The aim of this numerical experiment is to find the biaxial strain in the (0001) plane at which the density of GaAlN2 (P3m1) reaches 4.597 g/cm³, within 0.010 g/cm³, using PBEsol calculations in Quantum ESPRESSO 7.5. Runs are available at -2, -1, 0, +1 and +2 % and at no other setting.

Starting at 0 %, we obtain 4.731 g/cm³. As the current result is too high and stretching a crystal usually lowers its density, the search continues on the side this indicates, with +1 %. That run gives 4.662 g/cm³. Drawing a straight line through the two most recent results, we estimate that the target is reached near +1.9 %. We therefore run at +2 %, the closest available setting, and obtain 4.596 g/cm³. The result therefore agrees with the target of 4.597 g/cm³ within the tolerance, and no further runs are needed.